Tuning the lattice parameter a of S (C2/m) by varying the pressure

Here it is shown how the pressure can be found at which the lattice parameter a of S (C2/m) equals 10.531 Å to within 0.030 Å. Each run is a calculation with r2SCAN+D3(BJ) in VASP. The choice of settings is limited, since a run can be set up only at 0, 2, 4 and 8 GPa.

At 2 GPa, the first run gives 10.221 Å.
The result obtained so far is too low. This can be corrected by using the fact that pressure usually shortens the lattice parameters. On that basis 0 GPa is chosen, giving 10.531 Å.
The target is therefore met within the tolerance, and the search ends here after two runs.